### Selecting among films that contain arsenic by ionisation energy

Among 13 films that contain arsenic, we seek one whose ionisation energy is 5.671 eV within 0.040 eV, calculating candidates one by one with PBE0@PBE in GPAW. Structural relaxation preceded these calculations and used PBE.

Earlier calculations give the band gap of each candidate, listed in the table below.

| candidate | crystal structure | film | band gap (eV) |
|---|---|---|---|
| GaInAsP(11-20) | P3m1 | 6.2 Å | 2.32 |
| AlGaInAs3(010) | Imm2 | 10.4 Å | 2.09 |
| Al6Ga4Sb5As5(100) | – | 8 Å, Sb at the surface | 1.79 |
| In3SbAs2(110) | – | 13 Å, Sb at the surface | 1.28 |
| AlInAs2(11-20) | R3m | 8.4 Å | 2.46 |
| Ga5AsP4(010) | Cm | 7.9 Å | 2.59 |
| Al3Ga2As2P3(100) | Imm2 | 5.9 Å | 1.70 |
| GaAlAs2(100) | C2 | 8.1 Å | 2.40 |
| Ga3SbAsP(010) | Cm | 6.2 Å | 1.56 |
| BaGa2As2(010) | P2_1/c | 20.2 Å | 1.77 |
| Al2Ga3As5(100) | Imm2 | 8.1 Å | 2.41 |
| GaAs(110) | zinc blende | 4.1 Å | 2.84 |
| AlIn2As3(100) | I-4m2 | 6.4 Å | 1.64 |

Earlier results show a trend among films that contain arsenic: the band gap and the ionisation energy mostly rise together, so a larger band gap points to a higher ionisation energy. The candidates are chosen accordingly. The first candidate is Al3Ga2As2P3(100), with an ionisation energy of 6.237 eV. The value is too high, which points to a smaller band gap. The next candidate, In3SbAs2(110) at 1.28 eV, gives 5.188 eV. Following a straight line through the two latest results, the target lies at a band gap near 1.47 eV, so Ga3SbAsP(010) (1.56 eV), the nearest remaining candidate, is tried and gives 5.686 eV. With this result the crystal sought is found, and no further candidates are examined.